## Adjusting biaxial strain in the (001) plane to reach a target volume per atom for MoSiGe (P4/mmm)

PBEsol calculations in VASP are used to find the biaxial strain in the (001) plane at which MoSiGe (P4/mmm) has a volume per atom of 14.239 Å³, to within 0.030 Å³. Only the settings -0.75, 0, +0.75 and +1.5 % are open for runs.

Initial setting 0 % gives 14.059 Å³.

The value so far is too low. Since stretching a crystal usually gives it more volume, the next setting is +0.75 %, which gives 14.227 Å³.

This meets the target within the tolerance, and no further runs are needed.